Aim of this series: the strain along [110] under uniaxial stress giving Ca3PbO (Pm-3m) a volume per atom of 22.366 Å³ within 0.020 Å³, found from runs with PBEsol in Quantum ESPRESSO 7.5. The runs were limited to -1, 0, +1 and +2 %. No other settings were possible.

Run 1 was made at -1 % and gave 21.930 Å³.

Result too low. Because stretching a crystal usually gives it more volume, the search moved to +1 %, which returned 22.220 Å³.

A linear estimate placed the target at about +2.0 %. The run was made at +2 % instead, as the nearest possible setting, and gave 22.370 Å³.

That met the target within the tolerance. The search was closed after three runs.